The question is which of these 14 crystals that contain hafnium has a minimum direct gap of 4.95 eV, within 0.20 eV. The minimum direct gap is calculated with evGW0@r2SCAN in VASP, one candidate at a time. The crystal structures were relaxed with r2SCAN beforehand, and these calculations use those geometries. The mean atomic mass is already known for every candidate and is listed below.

```
candidate                  mean atomic mass (u)
BaHfAl2O6 (P4/mmm)                           47
HfSiO4 (F-43m)                               45
Ca3ZrHfO7 (I4mm)                             42
HfPbO3 (cubic perovskite)                    87
ZrHf2TiO8 (Immm)                             52
Ba2ZrHfO6 (Fm-3m)                            64
Hf3TiO8 (Cmmm)                               59
Li2HfF6 (P-31m)                              34
Ba2HfTiO6 (P4/mmm)                           60
HfO2 (Pnma)                                  70
HfInAu (half-Heusler)                       163
Zr3HfO8 (R-3m)                               48
Ba2HfTiO6 (Fm-3m)                            60
HfSnPb2O6 (P4/mmm)                           81
```

The choice follows a trend seen in earlier results for crystals that contain hafnium: those with a higher mean atomic mass mostly have a smaller minimum direct gap. Starting with Ca3ZrHfO7, the calculated minimum direct gap is 5.63 eV. That is too high, so the next pick has a higher mean atomic mass: ZrHf2TiO8, with 52 u. It gives 4.98 eV. With this result inside the tolerance, the search is complete after two runs.